The search seeks, among 10 crystals that contain indium, one with an effective electron mass of 0.49 mₑ to within 0.02 mₑ, calculating each candidate in turn with r2SCAN in VASP 6.6.1. From earlier calculations, the candidates have the following band gaps.

| candidate | band gap (eV) |
|---|---|
| GaInN2 (R-3m) | 1.0 |
| Al5Ga3In4As6P6 (P1) | 1.1 |
| In2BN3 (P6_3mc) | 0.7 |
| In2SeS2 (Imm2) | 0.7 |
| In4SeC2S (I-4) | 0.8 |
| In5CuSe4S4 (Cmm2) | 0.5 |
| Sc2Al3In2N7 (R3m) | 1.3 |
| InAsO3 (R3m) | 3.4 |
| LaInO3 (Pnma) | 3.5 |
| Al4In2Sb3As3 (Cm) | 0.7 |

For crystals that contain indium, earlier results indicate that the effective electron mass mostly rises with the band gap: a larger band gap usually means a larger effective electron mass. This informs the selection. Calculation begins with Al4In2Sb3As3, whose effective electron mass is 0.10 mₑ. Since the value is too low, InAsO3 follows, with its larger band gap of 3.4 eV. The result is 0.48 mₑ. The search ends here, as this crystal fulfils the requirement.